## A target elastic constant C11 among crystals that contain barium

Among 13 crystals that contain barium, we look for one with an elastic constant C11 of 272.18 GPa ± 10.00 GPa. Candidates are calculated one by one with SevenNet-l3i5 in SevenNet 0.13.0. Earlier calculations give the mean nearest-neighbour distance of each candidate:

```
candidate       structure  mean nearest-neighbour distance (Å)
BaPd2AsP             P4mm                                 2.65
BaSrTi2S6          P4/mmm                                 2.60
Ba2ScHfO6           Fm-3m                                 2.27
BaTaAsO2           P4/mmm                                 2.37
Ba3PbO              Pm-3m                                 3.01
Ba2RuPbO6          P4/mmm                                 2.22
Ba4CaO5              I4/m                                 2.60
Ba2SrTi3O9          P-3m1                                 2.17
BaNa4CS             P-6m2                                 2.73
BaCu3Ru4O12          Im-3                                 2.00
Ba2SrZr2Nb2O12       R-3m                                 2.18
BaCa4Si3           P4/mmm                                 2.99
Ba2CoNiSe4           P4mm                                 2.64
```

Earlier results for crystals that contain barium show that those with a larger mean nearest-neighbour distance mostly have a lower elastic constant C11. This guides the choice.

The first calculation, for BaPd2AsP, gives an elastic constant C11 of 122.28 GPa. This is too low, so the next candidate has a smaller mean nearest-neighbour distance: Ba2SrZr2Nb2O12, at 2.18 Å. It gives 275.07 GPa. That matches the target of 272.18 GPa, and the search among the crystals stops here.